The target is a volume per atom of 23.91 Å³ for ZnSnAs2 (I-42d), with a tolerance of 0.10 Å³. The setting to be varied is the pressure. All runs use PBEsol in GPAW. Only the settings 0, 1.5, 3 and 6 GPa can be computed. Values between them are not available.

A first calculation at 0 GPa yields 25.01 Å³. So far the result is too high. It is known that pressure lowers the volume per atom. The search therefore moves to 1.5 GPa. The value there is 24.44 Å³.

A linear estimate from the last two results points to about 2.9 GPa. We take the closest setting, 3 GPa, and obtain 23.93 Å³. That value falls within the tolerance, and the search stops here.